Using PET-MAD-S 1.6+D3(BJ) in UPET, we calculate the maximum zone-centre phonon frequency without LO shift of 12 crystals of space group P6_3mc one by one until a value of 226.5 cm⁻¹, within 30.0 cm⁻¹, turns up. The table below lists the volume per atom for each candidate, taken from earlier calculations.

| candidate | volume per atom (Å³) |
|---|---|
| WAsBr | 20.822 |
| K5AuBiP | 35.572 |
| InTeCl | 30.334 |
| Al2SeS | 23.296 |
| WSeS | 19.240 |
| BiTeBr | 34.709 |
| ZrSiC2 | 13.307 |
| BiTeI | 37.800 |
| BiTeF | 27.065 |
| BiTeCl | 32.814 |
| SiC | 10.246 |
| TiSiC2 | 11.609 |

Earlier results for crystals of space group P6_3mc point to a trend. A larger volume per atom mostly comes with a lower maximum zone-centre phonon frequency without LO shift, so we pick candidates accordingly.

The first candidate is TiSiC2, with a maximum zone-centre phonon frequency without LO shift of 849.6 cm⁻¹. The value is above the target. A larger volume per atom is therefore sought, and BiTeBr (34.709 Å³) is calculated next, giving 164.1 cm⁻¹. The linear estimate from the last two results points to a volume per atom near 32.606 Å³. The nearest remaining crystal is BiTeCl (32.814 Å³), which gives 193.9 cm⁻¹. Following a straight line through the last two points, we look for a volume per atom near 30.741 Å³. That leads to InTeCl (30.334 Å³), with a result of 218.4 cm⁻¹. This crystal meets the target, and the search ends after four runs.